Our question is this: which pressure brings the density of Si2Bi2O (I4/mmm) to 5.81 g/cm³, to within 0.02 g/cm³? To find out, we run calculations with PBE+D3(BJ) in VASP. One practical point before we go on: calculations can be done only at 0, 1, 2 and 3 GPa.

At 0 GPa, the first calculation gives 5.47 g/cm³. The value so far is too low. Since pressure raises the density, the next run uses 2 GPa, and it gives 5.74 g/cm³.

The last step went the right way but not far enough, so we go further, to 3 GPa. This gives 5.86 g/cm³. No setting hits the target of 5.81 g/cm³. It falls between the results for 2 GPa and 3 GPa, which sit next to each other, yet both miss by more than the tolerance. The nearest result comes from 3 GPa: 5.86 g/cm³. Drawing a straight line between the two gives an estimate of about 2.6 GPa.